For GaPO4 (P3_121), the share of P replaced by As is sought at which the volume per atom equals 13.5 Å³ to within 0.1 Å³. The runs are done with PBEsol in the unnamed code. Runs are available only at 0, 33.3, 66.7 and 100 %.

A first calculation at 0 % yields 13.0 Å³.

Run one, at the end of the available range, fell short of the target. This left settings on a single side only. The next choice was 66.7 %, with a result of 13.5 Å³.

This lies within the tolerance of the target, so the search ends.